GaN (wurtzite): adjusting biaxial strain in the (0001) plane to reach a set in-plane stress

We looked for the biaxial strain in the (0001) plane at which GaN (wurtzite) has an in-plane stress of -3.907 GPa, to within 0.700 GPa, using r2SCAN+D3(BJ)-ATM in the unnamed plane-wave code. The possible settings were -1.5, -0.75, +0.75 and +1.5 %, and runs were restricted to these.

The first run, at +0.75 %, gave 3.318 GPa. Because more stretching needs more tensile stress and the last result was too high, the next setting followed directly: -0.75 %. Its run gave -3.510 GPa. That result met the target of -3.907 GPa, and no further runs were made.